Matching a target minimum direct gap within crystals of space group R3m

The search looks among 9 crystals of space group R3m for one with a minimum direct gap of 0.614 eV, to within 0.050 eV. Candidates are calculated one after the other with PW91 in GPAW 26.7.0. The crystal structures had been relaxed with PBEsol before these calculations. For each candidate, the mean atomic mass is already known:

| candidate | mean atomic mass (u) |
|---|---|
| InAlSb2 | 96 |
| Cd2TeSe | 108 |
| MgGaInO4 | 39 |
| VInGeC | 63 |
| GaAlSb2 | 85 |
| VTlGeC | 85 |
| Sr2SeSO2 | 53 |
| LiBiSe2 | 93 |
| InGaZnO4 | 45 |

For crystals of space group R3m, earlier results suggest that the minimum direct gap is mostly smaller where the mean atomic mass is higher. The choice of candidates follows this trend.

For the first candidate, InGaZnO4, the result is 1.287 eV.

Since the value is too high, the search turns to a higher mean atomic mass, choosing VInGeC (63 u). It gives 0.605 eV.

This is the crystal the search was looking for, found after two runs.